The question is at which pressure the lattice parameter a of Pt2Si (P6_3/mmc) reaches 4.067 Å, within 0.001 Å. Calculations with PET-OMat-S in UPET 0.3.1 answer it. Runs are available only at 0, 3, 6 and 12 GPa.

The search starts at 0 GPa. The result is 4.077 Å. So far the result is too high. Because pressure usually shortens the lattice parameters, the search moved to 6 GPa. That run gave 4.067 Å. This is within the tolerance of the target, so the search stops.